Which pressure gives Zn2TeS (P3m1) a maximum zone-centre phonon frequency without LO shift of 284 cm⁻¹, within 1 cm⁻¹, is determined here by calculations with PBE in VASP. Runs could be performed at 0, 0.5, 1 and 1.5 GPa and at no other settings.

A first calculation at 0 GPa gives 281 cm⁻¹. With the first run placed at the extreme end of the range and its result too low, the search could only move in one direction. 0.5 GPa was therefore tried next, giving 284 cm⁻¹. The result falls within the tolerance, which concluded the search.